**Adjustment of pressure for a prescribed maximum zone-centre phonon frequency without LO shift of AgW (CsCl type)**

For AgW (CsCl type), the pressure is to be found at which the maximum zone-centre phonon frequency without LO shift equals 164.36 cm⁻¹ to within 0.90 cm⁻¹. The question is answered by calculations with PBEsol, using VASP 6.6.1. No settings other than 0, 3, 6, 9 and 12 GPa were considered in the calculations.

The search is started at 0 GPa, where 159.52 cm⁻¹ is obtained. A value that was too low was obtained in the first run, which used one of the two extreme settings. The remaining candidates all lay on one side, and 3 GPa was taken next. The result was 164.20 cm⁻¹. This value lies within the tolerance, so the search was concluded after two runs.